A crystal with a chosen mean nearest-neighbour distance among crystals of space group R3 that contain hydrogen

There are 11 crystals of space group R3 that contain hydrogen to choose from. We want one with a mean nearest-neighbour distance of 2.151 Å, give or take 0.020 Å. We calculate one candidate at a time with PBEsol in VASP.

We already know the mean atomic mass for all candidates. The table shows these values.

| candidate | mean atomic mass (u) |
|---|---|
| LiV2HO6 | 21 |
| NaV2HO6 | 22 |
| Ba2SrAl3Si3H3 | 44 |
| LiNb2HO6 | 29 |
| NaNb2HO6 | 31 |
| LiTa2HO6 | 47 |
| Ba3Al3SiGe2H3 | 56 |
| TiWH2O6 | 33 |
| KV2HO6 | 24 |
| V2AgHO6 | 31 |
| Ca3Ga3Ge2SnH3 | 50 |

Earlier results for crystals of space group R3 that contain hydrogen show a trend. Those with a higher mean atomic mass mostly have a larger mean nearest-neighbour distance. I used this to choose the next candidate.

1. The first candidate is LiTa2HO6. Its mean nearest-neighbour distance comes out as 1.797 Å.
2. This is too low. So we pick a crystal with a higher mean atomic mass: Ba3Al3SiGe2H3, with 56 u. It gives 2.145 Å.

This is within the tolerance. So this crystal is the one, found after two runs.